### Search among crystals that contain cadmium for a target minimum optical phonon frequency

Which of 13 crystals that contain cadmium has a minimum optical phonon frequency of 134.32 cm⁻¹, within 5.00 cm⁻¹? The minimum optical phonon frequency is calculated for one candidate at a time, with r2SCAN in the unnamed plane-wave code.

The volume per atom of each candidate, known from earlier calculations, is listed in the following table.

| candidate | structure | volume per atom (Å³) |
|---|---|---|
| Sr2CdSe2F2 | P-4m2 | 22.29 |
| Cd4TeSe2S | P3m1 | 29.46 |
| Ga2CdO4 | spinel | 11.41 |
| Zn3CdO4 | P-4m2 | 12.79 |
| Al4CdAs4Te | R3m | 24.87 |
| Cd3SeS2 | P3m1 | 26.50 |
| Lu2CdSiO6 | R-3 | 11.49 |
| CdCo6Cu2Si3 | Cmmm | 11.17 |
| MgCdPb2N4 | I-4 | 16.05 |
| MgCd5Te6 | P3m1 | 35.05 |
| Cd3HgTe4 | P3m1 | 35.35 |
| Cd8Se3S5 | P3m1 | 26.65 |
| Mg5CdTe6 | P31m | 34.05 |

The choice was guided by earlier results for crystals that contain cadmium, in which the minimum optical phonon frequency is mostly lower where the volume per atom is larger. First, Cd8Se3S5 is calculated, giving a minimum optical phonon frequency of 18.05 cm⁻¹. A crystal with a smaller volume per atom is required, as the last value is too low. Ga2CdO4, whose volume per atom is 11.41 Å³, yields 133.92 cm⁻¹. The target 134.32 cm⁻¹ is thereby met, so this crystal was taken as the one looked for.